To find which of 13 crystals that contain arsenic reaches a minimum direct gap of 1.730 eV, to within 0.080 eV, the candidates go through PBE calculations in VASP 6.6.1 one at a time. For each candidate, the table below gives its mean atomic mass, which is known beforehand.

```
candidate   structure  mean atomic mass (u)
Al3Sb2As        P-4m2                  66.6
Al3AsP2         I-4m2                  36.3
Ba3BAsO3     P6_3/mmc                  68.2
KAs4IO6        P6/mmm                  46.8
GaSb2AsP2          Cm                  75.0
Al2GaAsN2        P2_1                  37.8
CaAs2H4O8         P-1                  21.5
LiGaAsCl   I2_12_12_1                  46.8
Tl3AsSe2S          Cm                 125.4
Y4CdAs4S          R3m                  80.0
CaMgAsBr         Pmm2                  54.8
Al4Sb3As        P-43m                  68.5
LaCuAsCl          R3m                  78.2
```

The search is guided by earlier results for crystals that contain arsenic, in which a higher mean atomic mass usually came with a smaller minimum direct gap. The search starts with CaAs2H4O8, whose minimum direct gap turns out to be 3.840 eV. Since the result is too high, the search turns to Y4CdAs4S, whose mean atomic mass is higher at 80.0 u. Its result is 1.466 eV. A straight-line estimate from the last two runs calls for a mean atomic mass of around 73.5 u. Next comes GaSb2AsP2, the nearest remaining candidate at 75.0 u, which gives 0.585 eV. The value for GaSb2AsP2 moves the wrong way, showing that more than mean atomic mass matters. The search carries on. Since the result is too low, the search turns to Al2GaAsN2, whose mean atomic mass is lower at 37.8 u. Its result is 2.007 eV. The result lies above the target. We move to a crystal with a higher mean atomic mass, KAs4IO6 (46.8 u), and get 2.811 eV. Against the rule of thumb, KAs4IO6 takes us further from the target. The mean atomic mass is evidently not the only thing that counts, and the search continues. Since the result is too high, the search turns to Ba3BAsO3, whose mean atomic mass is higher at 68.2 u. Its result is 1.764 eV. This crystal meets the target, and the search stops here.